# Which of the crystals that contain cobalt has the wanted formation energy

The aim is to find, among 9 crystals that contain cobalt, a crystal whose formation energy is 0.5577 eV/atom, to within 0.0200 eV/atom. Candidates are calculated one after the other using WC in GPAW 26.7.0. Earlier calculations already give the mean nearest-neighbour distance for every candidate, as listed here.

| candidate | mean nearest-neighbour distance (Å) |
|---|---|
| ZrCo6Ge6 (P6/mmm) | 2.435 |
| Al8CoCuRu2 (P4/mmm) | 2.466 |
| ZrCo6Si2Ge4 (P-6m2) | 2.406 |
| CoPb (CsCl type) | 2.812 |
| ZrCo6Si4Ge2 (P3m1) | 2.370 |
| AlCo (R-3m) | 2.475 |
| ZrCoSb (half-Heusler) | 2.609 |
| NbCo2Ni (P4/mmm) | 2.538 |
| Ba2CoWO6 (Fm-3m) | 2.132 |

In earlier results for crystals that contain cobalt, the ones with a larger mean nearest-neighbour distance mostly had a higher formation energy as well. This serves as a guide for the search.

1. The first crystal calculated is Ba2CoWO6. Its formation energy is −2.3685 eV/atom.
2. Since the result is below the target, a crystal with a larger mean nearest-neighbour distance comes next. CoPb, at 2.812 Å, gives 0.5486 eV/atom.

This is the crystal that was being looked for, so the search ends here.